# Adjustment of biaxial strain in the (001) plane to meet a band gap specification for Zn2SeS (P-4m2)

This memo reports a search for the biaxial strain in the (001) plane at which Zn2SeS (P-4m2) has a band gap of 1.980 eV, to within 0.002 eV. All runs use r2SCAN+rVV10 in VASP 6.6.1. Before these calculations, all structures were relaxed using PBE. Runs are available only at -1, 0, +1 and +2 %.

The first run, at 0 %, gives 1.975 eV. Since the value is too low and the direction is not yet known, a second run was made at +2 %. It gives 1.875 eV.

The value moved away from the target. At −1 %, on the other side, it is 1.980 eV. The result meets the target (1.980 eV) within tolerance. Search complete.

Run log, in chronological order:

\begin{tabular}{lr}
\hline
strain (\%) & band gap (eV) \\
\hline
0 & 1.975 \\
2 & 1.875 \\
-1 & 1.980 \\
\hline
\end{tabular}